This search targets a mean nearest-neighbour distance of 1.7790 Å (within 0.0020 Å) for Si3Ge3N8 (Pm), varying the biaxial strain in the (010) plane. All runs use PBEsol in VASP 6.6.1. Runs can be performed at -2, -1, 0, +1 and +2 %, but not at any intermediate setting.

A first run at 0 % gives 1.7626 Å.

Because stretching a crystal usually moves its atoms apart, a value that is too low points toward +2 %. That run gives 1.7800 Å.

That result meets the target of 1.7790 Å within the tolerance, and we stop after two runs.

An interpolation between runs places exactly 1.7790 Å near +1.89 %.